Among 13 crystals that contain aluminium, the aim is a band gap of 1.1 eV within 0.1 eV. Candidates are calculated one after another with PBE in Quantum ESPRESSO 7.5. With PBEsol, the crystal structures had been relaxed prior to the calculations reported here. Below, each candidate appears with its known mean atomic mass.

| candidate | structure | mean atomic mass (u) |
|---|---|---|
| YScAlInN4 | Pm | 41 |
| KAlSiO4 | P6_3 | 23 |
| AlGaIn2Te6 | P1 | 109 |
| AlInO3 | R-3c | 38 |
| Al5Rh4Ir | P4/m | 74 |
| AlGaIn2Se6 | R3 | 80 |
| Ti2Al3NiRu4 | P4mm | 64 |
| La2AlRuO6 | P4/mmm | 50 |
| AlGa2InO6 | Cm | 38 |
| Al3In3Co2Ag2 | Pm | 76 |
| Al5B2P7 | Imm2 | 27 |
| GaAlN2 | R3m | 31 |
| Al6Cu2Ru | Cmcm | 43 |

For crystals that contain aluminium, earlier results point to a trend: a higher mean atomic mass mostly comes with a smaller band gap. The choice of candidates follows it.

1. First comes AlGaIn2Se6, whose band gap comes out as 0.0 eV.
2. This is too low, so a crystal with a lower mean atomic mass comes next: Ti2Al3NiRu4, whose mean atomic mass is 64 u. It gives 0.0 eV.
3. Too low. Moving to a lower mean atomic mass, the next choice is Al6Cu2Ru (43 u), which yields 0.0 eV.
4. The next candidate, KAlSiO4, has a lower mean atomic mass (23 u), as the last result was too low. It gives 4.7 eV.
5. For YScAlInN4, chosen for its higher mean atomic mass of 41 u after a result that was too high, the calculation gives 1.1 eV.

The target of 1.1 eV is met within the tolerance by this crystal, and no further candidates are needed.